Ga2In4Sb3P3 (C2): finding the share of P replaced by As that gives the wanted volume per atom

At what share of P replaced by As does the volume per atom of Ga2In4Sb3P3 (C2) reach 28.92 Å³, within 0.10 Å³? We answer this with PBEsol calculations in VASP 6.6.1. Pick from 0, 33.3, 66.7 and 100 %. Those are the only settings we can run.

We start at 100 %. The result is 29.23 Å³. The first run sat at one end of the settings, and the value was too high. There is nowhere to go but the other way. So the next run uses 66.7 %, which gives 28.64 Å³. Here the search ends without a match. Between the neighbouring settings 66.7 % and 100 %, the results bracket 28.92 Å³. Neither is close enough. The closer one is 66.7 %, at 28.64 Å³. A straight-line estimate puts the target at roughly 83 %.